# The effective electron mass of crystals that contain aluminium and how to select by it

The task is to pick from 8 crystals that contain aluminium the one whose effective electron mass comes within 0.01 mₑ of 0.11 mₑ. Calculations with PW91 in PySCF are run for one candidate at a time. The calculations were done on structures relaxed beforehand with a separate method, PBEsol. The band gap of every candidate is already known from earlier calculations, and the values are collected in the following table.

\begin{tabular}{lr}
\hline
candidate & band gap (eV) \\
\hline
AlIn2SbP2 (Imm2) & 0.32 \\
AlP (wurtzite) & 2.01 \\
ScAl2GaN4 (P-42m) & 3.00 \\
AlP (zinc blende) & 1.65 \\
Al2SbAs (P3m1) & 0.34 \\
ScAl2GaO6 (R3) & 4.72 \\
YAl2GaN4 (P-42m) & 1.86 \\
Al3SbAs2 (P3m1) & 0.74 \\
\hline
\end{tabular}

Among crystals that contain aluminium, earlier results show that a larger band gap mostly goes with a larger effective electron mass. This trend helps us decide which candidate to try next.

1. First we calculate AlIn2SbP2 and obtain an effective electron mass of 0.06 mₑ.
2. That falls short, so we pick a candidate with a larger band gap, namely Al3SbAs2 (0.74 eV), which yields 0.11 mₑ.

With this result the search ends, since the crystal matches the target of 0.11 mₑ.